Search over biaxial strain in the (001) plane for a chosen volume per atom of Hf2Ti3NbN6 (C2/m)

We want the biaxial strain in the (001) plane at which Hf2Ti3NbN6 (C2/m) has a volume per atom of 10.191 Å³, to within 0.030 Å³. To find it we run r2SCAN in VASP 6.6.1 at several settings. The setup allows runs at -2, -1, 0, +1 and +2 % and at nothing in between.

Starting point: −1 %, which gives 10.321 Å³. The current result is too high. It helps to recall that stretching a crystal usually gives it more volume. Following that, we moved to −2 %, with a result of 10.174 Å³. That meets the target of 10.191 Å³ within the tolerance, so no further runs are needed.